Identification of a crystal with a specified volume per atom among crystals of space group P3m1

Which of 16 crystals of space group P3m1 has a volume per atom of 25.1 Å³, within 0.3 Å³? Candidates were calculated one at a time using PBE+D3(BJ) in the unnamed code.

The table below gives the known mean atomic mass for every candidate.

\begin{tabular}{lr}
\hline
candidate & mean atomic mass (u) \\
\hline
Ge2SeS3 & 53.4 \\
NbPtSe2S2 & 85.0 \\
Hf2TeSe2S & 112.4 \\
Sn3TeSe4S & 92.4 \\
Ga3InSeS3 & 62.4 \\
Ti4TeSe3S4 & 57.0 \\
V2W2Se7S & 87.9 \\
HfTeS & 112.7 \\
Nb2W2Se7S & 94.9 \\
Ti3ReSe3S5 & 60.6 \\
WSnSeS3 & 79.6 \\
LiPO2 & 17.5 \\
Ga8Te2SeS5 & 65.8 \\
TiPtTe2Se2 & 109.3 \\
Sb2TeSe & 112.5 \\
Ti2SeS3 & 45.1 \\
\hline
\end{tabular}

Among crystals of space group P3m1, earlier data showed mean atomic mass and volume per atom mostly rising together: a higher mean atomic mass usually meant a larger volume per atom. Candidates were picked accordingly. The initial candidate, Nb2W2Se7S, yielded a volume per atom of 20.2 Å³. The value was below the target. HfTeS followed, with a higher mean atomic mass of 112.7 u, and yielded 25.2 Å³. This crystal fulfilled the target, 25.1 Å³, and the search ended after two runs.